Which pressure gives SiO2 (P3_221) the required density

Rigid-ion Morse calculations in LAMMPS 22 Jul 2025 locate the pressure that gives SiO2 (P3_221) a density of 2.72 g/cm³, within 0.02 g/cm³. The available runs cover 0, 1.5, 3 and 6 GPa and no settings in between.

The first run, at 0 GPa, gives 2.62 g/cm³.

The current result is too low, and pressure raises the density. The search therefore tries 1.5 GPa next and obtains 2.72 g/cm³. The result lies within the tolerance, which ends the search after two runs.